The search covers 13 crystals of space group P4/mmm. Target: a Debye temperature of 504 K, tolerance 20 K. Each candidate is calculated separately with SevenNet-l3i5 in SevenNet 0.13.0.

For each candidate, volume per atom is already available from earlier calculations:

```
candidate    volume per atom (Å³)
BaSr5GaBiO2                 29.10
Mg3BN3                      10.90
Ba2YNbO6                    15.84
BaTaNO2                     14.18
Cs2HgPbF6                   22.02
YInP2                       22.17
FeSi2                       12.54
BaHf2PbO6                   14.61
HfFe2W                      14.62
NaAgSe                      24.27
Ba2CeNbO6                   16.26
Ca3MnO4                     13.48
HfCoPt6                     15.63
```

The choice of candidate follows a trend seen in earlier results for crystals of space group P4/mmm. There, a larger volume per atom mostly comes with a lower Debye temperature.

First run: Ba2YNbO6, giving 464 K.

The result is below the target, so the next candidate has a smaller volume per atom: BaHf2PbO6, at 14.61 Å³. It gives 420 K.

The result for BaHf2PbO6 moved away from the target, contrary to the rule of thumb. The volume per atom is therefore not the only factor. The search continues. To raise the value, a crystal with a smaller volume per atom is taken: Mg3BN3, at 10.90 Å³. Its result is 643 K.

A straight line through the last two results places the target at a volume per atom of about 13.21 Å³. Of the remaining candidates, Ca3MnO4 is nearest, at 13.48 Å³, and gives 587 K.

The last value is too high. Moving to a larger volume per atom, the next candidate is BaTaNO2, with 14.18 Å³. It gives 498 K.

This crystal satisfies the requirement, so no further candidates are checked. Total: five runs.